Among 13 crystals of space group P-3m1, a crystal with a net spin moment per atom of 0.879 μB, to within 0.040 μB, was sought. Candidates were calculated one after another with LDA (VWN), using FLEUR. These calculations were performed on structures relaxed in advance with PBEsol. The following table records the density of states near the Fermi level of the candidates, taken from calculations made earlier.

| candidate | DOS within 0.2 eV of the Fermi level (states/eV per atom) |
|---|---|
| Ta2CrC3 | 0.501 |
| MnAg2N2 | 0.449 |
| Ti2CrN3 | 0.525 |
| ZrCrN2 | 0.449 |
| CoCu | 0.634 |
| CoIr | 1.006 |
| FeCoPd | 0.975 |
| CdCu2SnO4 | 0.550 |
| SrMn2As2 | 0.780 |
| Fe2Si | 0.649 |
| CaMn2Sb2 | 1.150 |
| CoCuPd | 0.954 |
| CoNiPd | 1.265 |

Earlier results for crystals of space group P-3m1 showed that those with a higher density of states near the Fermi level mostly had a larger net spin moment per atom, and this guided the choice of candidates.

The first candidate was Fe2Si, whose net spin moment per atom came out as 0.655 μB. Being too low, the result led to the choice of SrMn2As2, a crystal with a higher density of states near the Fermi level of 0.780 states/eV per atom, which yielded 0.889 μB. This crystal satisfied the requirement of 0.879 μB, and the search closed after two runs.